Selecting from crystals that contain gallium by minimum direct gap

Which of 10 crystals that contain gallium has a minimum direct gap of 0.94 eV, within 0.10 eV? We calculate the minimum direct gap with vdW-DF in SIESTA, one candidate at a time. Before these calculations, we relax the crystal structures with r2SCAN.

Each candidate comes with a known mean atomic mass, listed here.

```
candidate         mean atomic mass (u)
Ga2InAsP2 (Cm)                    65.2
GaInAg2O4 (C2/m)                  58.0
Sc5GaN6 (C2/m)                    31.5
Li2GaInO4 (C2/m)                  32.8
Al4GaN5 (R-3m)                    24.8
Sc4GaN5 (R-3m)                    32.0
GaIn4N5 (R-3m)                    59.9
Sc3GaO6 (R3)                      30.1
GaInO3 (R32)                      46.5
GaIn3P4 (Cm)                      67.3
```

The choice of the next candidate follows a trend seen in earlier results for crystals that contain gallium: a higher mean atomic mass mostly comes with a smaller minimum direct gap.

We take Sc3GaO6 first and obtain a minimum direct gap of 4.42 eV.

This result is too high, so we turn to a crystal with a higher mean atomic mass: GaIn3P4, whose mean atomic mass is 67.3 u. It gives 0.73 eV.

The last two results, joined by a straight line, point to a mean atomic mass of about 65.2 u. Of the candidates left, Ga2InAsP2 (65.2 u) comes closest, and its calculation returns 0.99 eV.

The result meets the target of 0.94 eV, so this crystal is the one sought.